The question: at which biaxial strain in the (010) plane does the maximum atomic spin moment of FeCo3 (Pmm2) reach 2.55 μB, within 0.01 μB? We answer it with PBE calculations in Quantum ESPRESSO 7.5. Runs are possible only at -3, -2, -1 and 0 %.

The search begins at -2 %, where the value is 2.49 μB. The value is too low. We do not yet know the direction, so we try -3 %. This gives 2.45 μB. That step went the wrong way. A run on the other side, at -1 %, gives 2.52 μB. The linear estimate from the last two runs is about -0.1 %. We take 0 %, the closest available setting. The result is 2.55 μB. That is close enough to 2.55 μB. We stop here.